A wanted lattice parameter c for AlGa2N3 (I-4m2), reached by changing the share of N replaced by P

Search over share of N replaced by P for AlGa2N3 (I-4m2). Target lattice parameter c: 13.598 Å within 0.080 Å. Each run is a PBEsol calculation in the unnamed code. The available settings are 0, 16.7, 50, 83.3 and 100 %. No others can be run.

The search starts at 0 %, which gives 13.341 Å. An extreme setting was used for the first run. The value it gave was too low. The search can only move one way from there. 16.7 % came next. It gave 13.752 Å. Result: no available setting fits. The target of 13.598 Å falls between 0 % and 16.7 %. Neither result is within the tolerance. Best result: 16.7 %, with 13.752 Å. A straight line between the two would hit the target near 10 %.